Density among crystals that contain nitrogen

Target: density of 2.60 g/cm³, tolerance 0.20 g/cm³, among 11 crystals that contain nitrogen. Density is computed per candidate, using SevenNet-0+D3(BJ) in SevenNet.

Known mean atomic mass for each candidate:

| candidate | structure | mean atomic mass (u) |
|---|---|---|
| Y3Ga2In3N8 | Cm | 54 |
| Zn4Si3GeN8 | P1 | 33 |
| Y2GaInN4 | P-42m | 52 |
| Ca2HN | P-3m1 | 24 |
| MgSiN2 | I-42d | 20 |
| ScB7N8 | Cm | 15 |
| ZnSnN2 | P2_1/c | 53 |
| Ca2NCl | P-3m1 | 32 |
| CuPbH12N2O6 | P-1 | 18 |
| InN | wurtzite | 64 |
| GaH2N | P3m1 | 21 |

Among crystals that contain nitrogen, earlier results link a higher mean atomic mass to a higher density in most cases. The search uses this to pick the next candidate.

Starting with ZnSnN2, the density comes out as 6.16 g/cm³. The result is above target, so CuPbH12N2O6, with a lower mean atomic mass of 18 u, is next. It gives 3.83 g/cm³. Result too high. Next candidate ScB7N8, mean atomic mass 15 u, lower than before. Result 2.59 g/cm³. Match found after three runs: this is the crystal that was sought.